What pressure puts the lattice parameter a of GeS (rock salt) at 5.2268 Å? Within 0.0100 Å is good enough. We try settings one by one with PBEsol in GPAW. The choices are 0, 5, 10 and 15 GPa. Those are the only settings we can run.

The first run is at 0 GPa, and it gives 5.3287 Å. The last value was too high. We know pressure usually shortens the lattice parameters. That tells us the side to search. 10 GPa is next, and it gives 5.1376 Å. The straight line through the last two results reaches the target near 5.3 GPa. So next is 5 GPa, the closest we have. That gives 5.2223 Å. That is close enough to 5.2268 Å. The search is done after three runs.